We want to find the strain along [001] under uniaxial stress at which the volume per atom of AlInP2 (P-4m2) reaches 23.125 Å³, within 0.010 Å³. To answer this, we run calculations with PET-MAD-S 1.6 in UPET. The calculations are possible at -1, 0, +1 and +2 % and at no other setting.

We begin with a run at +1 %, which gives 23.046 Å³. The current value is too low, and stretching a crystal usually gives it more volume. The next setting is therefore +2 %. It returns 23.119 Å³. Since the value is within the tolerance, the search ends.